Target: a volume per atom of 14.63 Å³ for BaZr2PbO6 (Pmm2), within 0.02 Å³. The biaxial strain in the (001) plane is varied in PBEsol runs with CP2K. The only available settings are -3, -2, -1 and 0 %.

At 0 %, the first run gives 14.81 Å³. The value so far is too high. Since stretching a crystal usually gives it more volume, the next run uses -2 %, which gives 14.51 Å³. A straight line through the last two runs reaches the target at about -1.2 %. The nearest available setting, -1 %, gives 14.64 Å³. With this result inside the tolerance, the search is complete.